The task is to find the biaxial strain in the (0001) plane at which Ga3AlN4 (P3m1) has a maximum zone-centre phonon frequency without LO shift of 747.09 cm⁻¹, within 1.00 cm⁻¹, using PBEsol in the unnamed code. Calculations are available only at the following settings: 0, +1, +2 and +3 %.

The run at 0 % comes first and gives 756.28 cm⁻¹.

Because the first setting lay at the limit of the range and the value came out too high, only one side is left to search. The run at +1 % gives 747.47 cm⁻¹. With this value inside the tolerance, the search is complete after two runs.